### What strain along [001] under uniaxial stress gives TiTaMo4 (Amm2) the density we want?

We want the strain along [001] under uniaxial stress at which TiTaMo4 (Amm2) has a density of 10.41 g/cm³, to within 0.01 g/cm³, and we find it with PBE calculations in the unnamed code. The choice is limited to the settings that can actually be calculated, namely 0, +0.8, +1.6 and +2.4 %.

A first calculation at 0 % yields 10.50 g/cm³. With the current value too high, we can use a simple physical fact. Stretching a crystal usually lowers its density. Following this, the search moves to +0.8 % and obtains 10.47 g/cm³. Drawing a straight line through the last two results puts the target near +2.40 %. We take +2.4 %, the closest setting on offer, and get 10.41 g/cm³. At +2.4 % the value is 10.41 g/cm³, close enough to 10.41 g/cm³. The search took three runs.